At what biaxial strain in the (0001) plane does the volume per atom of AlCuO2 (P6_3/mmc) reach 9.64 Å³, to within 0.04 Å³? We answer this with calculations using rigid-ion Morse in LAMMPS 22 Jul 2025. The runs are restricted to -2, -1, 0, +1 and +2 %, and no other settings can be used.

A first run at 0 % yields 9.84 Å³.

At this stage the value is too high. We know that stretching a crystal usually gives it more volume, so we move to -2 % and obtain 9.48 Å³.

A linear estimate from the last two runs puts the target at about -1.1 %. The nearest setting we can use is -1 %, giving 9.66 Å³.

As this falls within the tolerance, we stop the search, having made three runs in total.